# Na2CO3 (C2/m): biaxial strain in the (001) plane required for a given mean nearest-neighbour distance

The biaxial strain in the (001) plane at which the mean nearest-neighbour distance of Na2CO3 (C2/m) equals 1.6833 Å, to within 0.0010 Å, is found by calculations in VASP 6.6.1 with PBE. The calculations are restricted to the settings -2.4, -1.2, 0, +1.2 and +2.4 %.

First run: 0 %, result 1.6925 Å. The last result is too high, and stretching a crystal usually moves its atoms apart. Accordingly, -2.4 % is tried next. It yields 1.6736 Å.

The linear estimate from the last two runs is about -1.2 %. The next run is at the nearest setting, -1.2 %, and gives 1.6831 Å. The deviation from the target 1.6833 Å is within the tolerance. The search ends here.